**Determination of the biaxial strain in the (0001) plane at which NiRu (P3m1) attains a specified density**

This entry determines, by calculations with PBE in VASP 6.6.1, the biaxial strain in the (0001) plane that brings the density of NiRu (P3m1) to 10.557 g/cm³ within 0.020 g/cm³. Only the settings -1.6, -0.8, 0, +0.8 and +1.6 % may be used for the runs.

The first calculation, at −1.6 %, yields 10.799 g/cm³.

Given that stretching a crystal usually lowers its density, a value that is too high points towards 0 %. The run at that setting gives 10.557 g/cm³.

That result lies within the tolerance, and the search is complete.